Finding the biaxial strain in the (100) plane that gives CdAgIrSn (P2_1) a chosen density

In this example, the question is at which biaxial strain in the (100) plane the density of CdAgIrSn (P2_1) reaches 11.327 g/cm³, within 0.020 g/cm³. To answer it, we run calculations with PBE in VASP. You cannot pick any value you like here. Runs are possible at -1.6, -0.8, 0, +0.8 and +1.6 %, and at no other settings.

At 0 %, the first run comes out at 11.447 g/cm³. So far the value is too high. Since stretching a crystal usually lowers its density, the next setting should lie on the side this points to, so we try +1.6 %. It gives 11.224 g/cm³. From the last two runs, a linear estimate puts the target at roughly +0.86 %. We take +0.8 %, the nearest available setting, and obtain 11.334 g/cm³. Here the result matches the target of 11.327 g/cm³ within the tolerance, and the search ends.